Picking one of the crystals of the Cu3Au type that contain aluminium by its density

Which of 8 crystals of the Cu3Au type that contain aluminium has a density of 4.20 g/cm³, within 0.10 g/cm³? To find out, we calculate the density for one candidate after another with WC in Quantum ESPRESSO 7.5.

The following table lists the mean atomic mass of all candidates, which is already available.

| candidate | mean atomic mass (u) |
|---|---|
| AlPd3 | 86.56 |
| Al3Cu | 36.12 |
| ScAl3 | 31.48 |
| Al3Ag | 47.20 |
| Al3Rh | 45.96 |
| AlFe3 | 48.63 |
| ZrAl3 | 43.04 |
| AlNi3 | 50.77 |

The choice is guided by a pattern seen in earlier results for crystals of the Cu3Au type that contain aluminium: a higher mean atomic mass mostly comes with a higher density.

For Al3Cu, the first candidate, the calculation yields 4.08 g/cm³. Below target. A candidate with a higher mean atomic mass is taken: ZrAl3, mean atomic mass = 43.04 u, giving 4.23 g/cm³. This is the crystal we were looking for, so the search ends here, after two runs.